This search finds the biaxial strain in the (111) plane that brings the density of Mg2OsH6 (Fm-3m) to 5.40 g/cm³, with a tolerance of 0.02 g/cm³. All runs were done with PBEsol in VASP. For this question, the choice is limited to -1.5, 0, +1.5 and +3 %, since those are the only settings at which runs are possible.

Run 1 is at 0 % and yields 5.62 g/cm³. At this point the result is too high. It is known that stretching a crystal usually lowers its density. Following that, the next run uses +3 %, and the value there is 5.39 g/cm³.

This falls inside the tolerance, so no further runs are needed. In total the search took two runs. An interpolation between the runs places an exact 5.40 g/cm³ at about +2.87 %.